Finding a crystal of a chosen band gap among crystals that contain hafnium

The 13 candidates are crystals that contain hafnium, and the aim is a band gap of 1.41 eV within 0.10 eV. Calculations use HSE06@PBE in GPAW, one candidate per run. The crystal structures had been relaxed with a different method, PBE+D3(BJ), before these calculations.

Each candidate's mean atomic mass is known from the start. The values are as follows.

\begin{tabular}{lr}
\hline
candidate & mean atomic mass (u) \\
\hline
Zr3HfSe6S2 (Pm) & 82.5 \\
HfPtS4 (C2/m) & 83.6 \\
Hf2Se3S (C2/m) & 104.3 \\
HfSnO4 (P-3m1) & 60.2 \\
ZrHfCl8 (P-1) & 55.3 \\
HfPt2Se6 (C2/m) & 115.8 \\
HfBr2F2 (Cmmm) & 75.3 \\
ZrHfS4 (P-3m1) & 66.3 \\
Zr2HfSe2S4 (Cm) & 71.9 \\
ZrHf2S6 (C2/m) & 71.2 \\
HfSnSe4 (C2/m) & 102.2 \\
HfSeS (P2\_1/m) & 96.5 \\
Hf3TeSe2S3 (P31m) & 101.9 \\
\hline
\end{tabular}

Among crystals that contain hafnium, a higher mean atomic mass has mostly gone with a smaller band gap in earlier results. The choice is guided by this. A first calculation, for HfBr2F2, gives 3.95 eV. The value lies above the target. A higher mean atomic mass is therefore sought, and Hf2Se3S, at 104.3 u, gives 1.14 eV. A linear estimate from the last two results places the target near a mean atomic mass of 101.5 u. The closest remaining candidate, Hf3TeSe2S3 at 101.9 u, gives 0.95 eV. The result for Hf3TeSe2S3 moved away from the target, against the rule of thumb. So the mean atomic mass is not all that counts. The search continues. Since the last value falls short of the target, a candidate with a lower mean atomic mass is chosen. HfSeS (96.5 u) gives 1.34 eV. The crystal sought has been found.